Volume per atom of AlGaInN3 (Cmc2_1) as a function of biaxial strain in the (010) plane

A series of CHGNet 0.3.0 calculations with the chgnet package was used to identify the biaxial strain in the (010) plane at which the volume per atom of AlGaInN3 (Cmc2_1) comes to 12.78 Å³, within 0.01 Å³. Calculations are available only at the following settings: 0, +0.5, +1 and +1.5 %.

The first setting, 0 %, gives a value of 12.59 Å³. Because stretching a crystal usually gives it more volume, a value that is too low indicates on which side the target lies. The next run was therefore made at +1 % and yielded 12.72 Å³. A straight line through the last two runs reaches the target at about +1.46 %. The nearest available setting, +1.5 %, gives 12.78 Å³. The tolerance is thus satisfied, and the search terminates after three runs.